Finding the thickness of a film with (010) faces that gives WP2 (Cmc2_1) a chosen mean nearest-neighbour distance

Using PBE in CP2K, I searched for the thickness of a film with (010) faces at which WP2 (Cmc2_1) has a mean nearest-neighbour distance of 2.2876 Å, with a tolerance of 0.0007 Å. The calculations were limited to the settings 5.6, 11.1, 16.7 and 22.3 Å. Any answer therefore refers to one of these values rather than to a point in between.

The search began with a run at 22.3 Å, giving 2.2857 Å. The first run used the setting at one end of the available range, and the value it gave was too low. This meant that only the settings on one side of it were left to try, so the next run used 11.1 Å, which gave 2.2907 Å.

The results at 11.1 Å and 22.3 Å are on either side of the target, so 16.7 Å was chosen next. This gives 2.2875 Å. This is close enough to 2.2876 Å to meet the tolerance, and so the search ended.